To find where the density of Mn2Al (I4/mmm) equals 9.192 g/cm³ within 0.400 g/cm³, we vary the share of Mn replaced by Re and calculate each setting with r2SCAN in the unnamed plane-wave code. We compute this quantity only at 0, 25, 50, 75 and 100 %.

A first calculation at 0 % gives 6.709 g/cm³.

Because the first run sits at an extreme setting and its value falls short of the target, every remaining candidate lies on one side. The next run uses 50 % and yields 11.626 g/cm³.

The straight line through the two most recent points crosses the target at roughly 25 %. Running at 25 %, as close as the settings allow, gives 9.255 g/cm³.

This meets the target: 25 % gives 9.255 g/cm³.